Adjusting thickness of a film with (10-10) faces to reach a target electron affinity in CdS (wurtzite)

This search looks for the thickness of a film with (10-10) faces that brings the electron affinity of CdS (wurtzite) to 4.604 eV within 0.020 eV. All runs use PBE in VASP 6.6.1. Runs are possible only at the following settings: 7.3, 10.9, 14.5 and 18.2 Å.

Starting at 10.9 Å, the calculation gives 4.501 eV. Since the value is too low and a single run gives no direction, 14.5 Å is tried next, with a result of 4.599 eV. That is close enough to 4.604 eV, and the search stops after two runs.